To find which of 13 single layers reaches an electron affinity of 3.580 eV to within 0.100 eV, candidates were calculated in turn using HSE06@PBE as implemented in GPAW. The underlying structures are those obtained from an earlier relaxation with LDA. For each candidate, the band gap had already been calculated. These values are as follows.

```
candidate	band gap (eV)
PtSnSe4	1.500
BN	5.616
ZnCd3F8	6.214
WMoS4	2.416
HfSeS	1.424
Sb4Te3S3	1.095
ZrHfBr2N2	3.017
MoS2	2.389
BiSb3Se6	1.000
GeS	1.795
GeBi2Te2S2	0.580
HfS2	2.045
MgI2	4.610
```

The choice was guided by earlier results for single layers, in which a larger band gap usually accompanied a smaller electron affinity.

Starting with BN, the calculation gives an electron affinity of 0.979 eV. Too low a value calls for a smaller band gap, so PtSnSe4, with 1.500 eV, follows and gives 4.377 eV. The straight line connecting the two most recent results reaches the target at a band gap of about 2.465 eV, so WMoS4, with 2.416 eV, is calculated next. It gives 3.564 eV. Its result meets the target of 3.580 eV within the tolerance, which identifies it as the crystal sought.